# Solution: the biaxial strain in the (001) plane needed for a given volume per atom of MgZn3O4 (I-42m)

We look for the biaxial strain in the (001) plane that brings the volume per atom of MgZn3O4 (I-42m) to 12.377 Å³, allowing a deviation of 0.010 Å³. Each run uses PBE in VASP. Calculations can only be carried out at the following settings: -1.5, -0.75, 0, +0.75 and +1.5 %.

The search begins with a run at 0 %, which gives 12.329 Å³. It is known that stretching a crystal usually gives it more volume. Since the value so far is too low, this points the search toward +1.5 %, and that setting gives 12.416 Å³. From a straight line through the two latest points, the target should be near +0.83 %. At +0.75 %, the nearest possible setting, we get 12.375 Å³. Since this value lies within the tolerance, no further run is needed.

To close, the runs are gathered in one table, kept in the order in which they were made.

```
strain (%)  volume per atom (Å³)
0                         12.329
1.5                       12.416
0.75                      12.375
```